Which of 12 crystals of space group Amm2 that contain oxygen has a Young's modulus of 90 GPa, within 5 GPa? We calculate the Young's modulus for one candidate at a time with MACE-MPA-0 in MACE.

For each candidate, the formation energy is known from earlier calculations. The table shows these values.

| candidate | formation energy (eV/atom) |
|---|---|
| ZrSiPb2O6 | -2.3856 |
| Zn7CuO8 | -1.4264 |
| ScNbGe2O6 | -2.3250 |
| Li8SnPbO8 | -1.8503 |
| ZnCdSi4O10 | -2.3084 |
| ZnCu5O6 | -0.7266 |
| ZnCdGe4O10 | -1.6126 |
| Na12CuAgAu2O8 | -1.1804 |
| CaMgTi4O8 | -3.0186 |
| Ba2TiRuO6 | -2.5489 |
| ZnCdSn4O10 | -1.6548 |
| CaMg5GeSnO2 | -1.2013 |

The search relies on a rule for crystals of space group Amm2 that contain oxygen. From earlier results, those with a higher formation energy mostly show a lower Young's modulus.

Candidate 1 is ZnCdGe4O10, with a result of 136 GPa.

Above the target, so we move to a higher formation energy. ZnCu5O6 has -0.7266 eV/atom and gives 92 GPa.

This is the one that was looked for. The search stops after two runs.